For Li2ZnCdP2 (P-4m2), we search for the share of Li replaced by Pb that gives a lattice parameter a of 4.2497 Å, within 0.0100 Å. Each run uses PET-OMat-S in UPET 0.3.1. We can run the calculations only at 0, 6.25, 12.5 and 25 %.

The first run, at 0 %, gives 4.2003 Å.
Our first run sits at an extreme setting, and its value comes out too low. Only settings on one side remain, so we try 12.5 % next, which gives 4.3091 Å.
A straight line through the last two points meets the target at roughly 5.7 %. At 6.25 %, the nearest setting, we get 4.2501 Å.
This meets the target of 4.2497 Å within the tolerance, which ends the search after three runs.